Using PBE in GPAW 26.7.0, we look for the biaxial strain in the (001) plane at which WMoSi4 (C2/m) has a mean nearest-neighbour distance of 2.6300 Å, give or take 0.0010 Å. The available settings are 0, +0.75, +1.5 and +2.25 %. Calculations at any other setting cannot be requested.

Our first setting is +0.75 %. The result is 2.6211 Å. The next run uses +1.5 %. It was chosen because the value so far is too low and because stretching a crystal usually moves its atoms apart. The result is 2.6302 Å. With that, the target is reached within the tolerance and the workflow stops.